Searching among crystals that contain silicon for a wanted effective electron mass

Here we search 12 crystals that contain silicon for one with an effective electron mass of 0.290 mₑ, with a tolerance of 0.020 mₑ. Each step is a PBE calculation in VASP 6.6.1 for a single candidate. Here is the band gap for each candidate, as found in earlier calculations.

```
candidate            band gap (eV)
SiO2 (P4_2/mnm)              5.013
Si3SnO8 (P3m1)               3.061
Al4SiGeS10 (Pmn2_1)          1.963
ZnIn2SiO6 (R-3)              1.573
ZnSiCl6 (R-3)                2.214
Mg4SiSnO8 (F-43m)            2.982
Si3Ge2SnN8 (Pm)              2.349
ZrSi3O8 (R3m)                4.516
Si4SN4O (Cm)                 4.596
MgSiN2 (Pna2_1)              3.993
Si3As4 (P-43m)               0.412
Si3Ge3N8 (Imm2)              2.103
```

Earlier results for crystals that contain silicon show that those with a larger band gap mostly have a larger effective electron mass. We can use this to guide our choice.

1. We start with MgSiN2. The calculation gives 0.348 mₑ.
2. The result is above the target. Following the rule of thumb, we move to a smaller band gap and choose Si3SnO8 (3.061 eV), which gives 0.755 mₑ.
3. Against our expectation, Si3SnO8 gives a result further from the target. Clearly more than the band gap matters here, and we carry on. We are above the target, so we go to Si3As4, whose band gap of 0.412 eV is smaller. This gives 0.292 mₑ.

This is within the tolerance of the target, so this crystal is the one we were looking for.